Matching a target electron affinity across films that contain lithium

Which of 11 films that contain lithium has an electron affinity of 3.129 eV, within 0.100 eV? We calculate the electron affinity one candidate at a time with PBE in VASP.

The following table gives the band gap of the candidates, taken from earlier calculations.

| candidate | crystal structure | film | band gap (eV) |
|---|---|---|---|
| LiLaTiO4(100) | P4/nmm | 5.6 Å | 1.869 |
| LiAg3Cl4(100) | C2/m | 19.1 Å | 1.613 |
| Li2AlGaO4(010) | C2/m | 4.3 Å | 1.918 |
| Li2CO3(001) | C2/c | 8.7 Å | 5.008 |
| Li2SO4(001) | P2_1/c | 8.0 Å | 5.714 |
| Na3Li3Bi2(11-20) | P-6m2 | 13.0 Å | 0.191 |
| LiCuH2(110) | I-42d | 6.0 Å | 1.666 |
| LiAg3Br4(010) | C2/m | 10.2 Å | 1.317 |
| LiGaS2(110) | I-42d | 10.0 Å | 2.733 |
| LiBeAs(100) | P4/nmm | 5.6 Å | 0.481 |
| CsLiBr2(100) | P4/nmm | 13.1 Å | 4.198 |

Among films that contain lithium, a larger band gap mostly goes with a smaller electron affinity, according to earlier results. This guides which candidate we try.

1. First comes LiAg3Br4(010), with a result of 4.192 eV.
2. This is too high, so we move to a crystal with a larger band gap: LiGaS2(110), with 2.733 eV. It gives 3.574 eV.
3. A straight line through the last two results puts the target at a band gap of about 3.753 eV. Of the crystals left, CsLiBr2(100) comes nearest, with 4.198 eV. It gives 1.737 eV.

We close the search with three runs done and no hit. The wanted crystal should have a band gap between 2.733 eV and 4.198 eV, according to the results and the search rule, but the list of untried candidates holds none in that range. The closest value belongs to LiGaS2(110), at 3.574 eV.